Among 10 crystals of four elements, which has a density of 2.487 g/cm³, within 0.100 g/cm³? We calculate the density for one candidate after another with SevenNet-0+D3(BJ) in SevenNet.

Known values of the mean atomic mass for the candidates are as follows.

```
candidate     structure  mean atomic mass (u)
SrTiAl2O6           R32                  28.5
Li3PSeS3             Cm                  28.4
TaNbBi2O8            P2                  68.3
AlGa4As4P           R3m                  63.7
BiSbTe2Se        P2_1/m                 133.0
Ba2Hf2S3O3         Fmmm                  77.6
Al2GaAsP2          Imm2                  43.4
ZnAl2SiAs4        I-42m                  55.9
SiSnN2O              Cc                  38.2
Sc2Sb2Te3Se3         Cm                  95.3
```

Earlier results for crystals of four elements show that those with a higher mean atomic mass mostly have a higher density. This guides the choice of the next candidate.

A first calculation, for BiSbTe2Se, yields a density of 7.153 g/cm³. The value exceeds the target, so the choice moves to a lower mean atomic mass. Al2GaAsP2 (43.4 u) gives 3.437 g/cm³. The result exceeds the target. We therefore choose Li3PSeS3, whose mean atomic mass is lower (28.4 u), and obtain 2.446 g/cm³. This crystal is the one sought, and the search ends.